For NbS2 (single layer), the biaxial strain in its plane is sought that brings the mean nearest-neighbour distance to 2.4769 Å, within 0.0010 Å, using PBEsol calculations in VASP. No setting other than 0, +1, +2 and +3 % can be run.

The search starts at 0 %, which gives 2.4604 Å.
The value so far is too low. Since stretching a crystal usually moves its atoms apart, the next run uses +1 %, which gives 2.4684 Å.
By a linear estimate the target lies at about +2.1 %. The run at +2 %, the nearest setting, gives 2.4767 Å.
This is within the tolerance, so the search ends.